**Which strain along [001] under uniaxial stress gives the target uniaxial stress for ZnCdTe2 (P-4m2)**

I searched for the strain along [001] under uniaxial stress that gave ZnCdTe2 (P-4m2) a uniaxial stress of -0.681 GPa within 0.070 GPa, calculating each setting with Stillinger-Weber in LAMMPS. The set of settings open to calculation was -1.6, -0.8, +0.8 and +1.6 %, and nothing else.

My first run was at -0.8 %. It gave -0.349 GPa. The result so far was too high, and more stretching needs more tensile stress. That pointed to -1.6 % as the next setting, which gave -0.697 GPa. With that run inside the tolerance, the search was complete after two runs. If one interpolates between the runs, -0.681 GPa exactly would fall at about -1.563 %.